Calculations with GLLB-SC in GPAW 26.7.0 are used to find the biaxial strain in the (001) plane at which In2CdO4 (spinel) has a band gap of 2.548 eV, within 0.009 eV. All structures had previously been relaxed using PBE. The available settings are limited to 0, +0.8, +1.6 and +2.4 %.

The search is started at +2.4 %, where 2.419 eV is obtained. +1.6 % was chosen next and gave 2.513 eV. It was selected because the first run, made at an extreme setting, gave a value that was too low, which leaves only the settings on one side. The direction of the last step was correct, though not sufficient. At +0.8 %, further along, 2.551 eV is obtained. The target of 2.548 eV is thereby met within the tolerance. No further runs are needed. Interpolated between the calculated points, the setting for exactly 2.548 eV is about +0.863 %.